## The band gap of In2SiGeO7 (Cm) as a function of biaxial strain in the (010) plane

At what biaxial strain in the (010) plane does In2SiGeO7 (Cm) attain a band gap of 2.08 eV, to within 0.02 eV? Calculations with PBE in CP2K are used to answer this. Calculations are available only at the following settings: -2.4, -1.2, 0, +1.2 and +2.4 %.

A first calculation is made at 0 % and returns 2.17 eV. This is above the target, and a single run does not show in which direction to move. A second run is therefore made at +2.4 %, giving 1.93 eV. A straight line through the last two results reaches the target at about +0.9 %. The nearest available setting, +1.2 %, gives 2.07 eV. The target of 2.08 eV is thereby met within the tolerance, and the search stops here.